We look for a crystal among 9 crystals that contain scandium whose mean nearest-neighbour distance is 2.86 Å, to within 0.04 Å. Each candidate is calculated in turn with LDA, using SIESTA. Known values of the mean atomic mass for the candidates are collected in this table.

```
candidate,structure,mean atomic mass (u)
YScN2,R-3m,40
Sc2B3N5,C2,19
ScAlO3,R32,24
Sc2SnTe4,R-3m,103
Sc2SeS2,P-3m1,47
Sc2Sb2Te3,R-3m,102
ScZn3InO6,R3m,41
ScGe2SbSe5,P3m1,79
ScSb,rock salt,83
```

Earlier results for crystals that contain scandium show that those with a higher mean atomic mass mostly have a larger mean nearest-neighbour distance. This guides the choice of the next candidate.

The first candidate is Sc2SnTe4, and its mean nearest-neighbour distance comes out as 2.91 Å.

This is too high, so a crystal with a lower mean atomic mass is next: Sc2Sb2Te3, whose mean atomic mass is 102 u. It gives 2.92 Å.

This does not follow the rule of thumb: Sc2Sb2Te3 takes the result away from the target. Other factors besides the mean atomic mass play a part, and the search goes on. To bring the value down, we go to a lower mean atomic mass. The candidate ScSb, at 83 u, gives 2.88 Å.

Since this is within the tolerance of the target, no further crystals need to be examined.